**Determination of the pressure that gives Ba3MgNb2O9 (P-3m1) a prescribed lattice parameter a**

This entry determines the pressure at which Ba3MgNb2O9 (P-3m1) attains a lattice parameter a of 5.696 Å, within a tolerance of 0.006 Å. The calculations use r2SCAN and were run in VASP 6.6.1. It should be understood that results can be obtained solely at 0, 2.5, 5, 7.5 and 10 GPa.

At 0 GPa, the starting point, the result is 5.782 Å.
The next run uses 5 GPa and gives 5.720 Å. This setting was chosen because the value so far was too high, and pressure usually shortens the lattice parameters.
According to a straight line through the last two points, the target lies at about 6.9 GPa. Of the available settings, 7.5 GPa is nearest. It yields 5.692 Å.
The deviation from the target is within the tolerance, and the search ends here.